# Finding the biaxial strain in the plane normal to [111] that gives KCl (rock salt) a chosen shortest interatomic distance

For KCl (rock salt), we look for the biaxial strain in the plane normal to [111] at which the shortest interatomic distance equals 3.172 Å within 0.002 Å. Each run uses PBE in the unnamed plane-wave code. We can run the calculation only at -2.5, -2.08, -1.67, -1.25, -0.83, -0.42, 0, +0.42, +0.83, +1.25, +1.67, +2.08 and +2.5 %.

The search opens with a run at 0 %. It yields 3.191 Å. The value so far is too high. Since stretching a crystal usually moves its atoms apart, the next run moves to -2.08 %, which gives 3.168 Å. The last two runs, joined by a straight line, point to roughly -1.72 %. We choose -1.67 %, the nearest available setting, and find 3.172 Å. This meets the target 3.172 Å within the tolerance and ends the search after three runs.